The task is to find, among 10 crystals that contain silicon, one with a Young's modulus of 463 GPa ± 7 GPa. Candidates are calculated one by one with optB88-vdW in SIESTA 5.4.2.

Earlier calculations provide the mean nearest-neighbour distance of every candidate. The table shows them.

| candidate | structure | mean nearest-neighbour distance (Å) |
|---|---|---|
| CoSi2 | fluorite | 2.337 |
| Mg4SiSnO8 | F-43m | 1.902 |
| SiSe2 | Ibam | 2.337 |
| NiSi | Pmmn | 2.368 |
| PtSi | P4/nmm | 2.456 |
| SiO2 | P4_2/mnm | 1.785 |
| ZnSiN2 | R-3m | 2.012 |
| Mg4SiPbO8 | F-43m | 1.921 |
| NbSiC2 | P6_3mc | 1.979 |
| Mg2Si | antifluorite | 2.766 |

For crystals that contain silicon, earlier results link mean nearest-neighbour distance and Young's modulus. A larger mean nearest-neighbour distance usually comes with a lower Young's modulus. The next candidate is chosen on this basis.

The search starts with CoSi2. The result is 165 GPa. The result is below the target, so a crystal with a smaller mean nearest-neighbour distance comes next. This is SiO2, with 1.785 Å. Its result is 466 GPa. This crystal is the one sought. No further candidates need checking.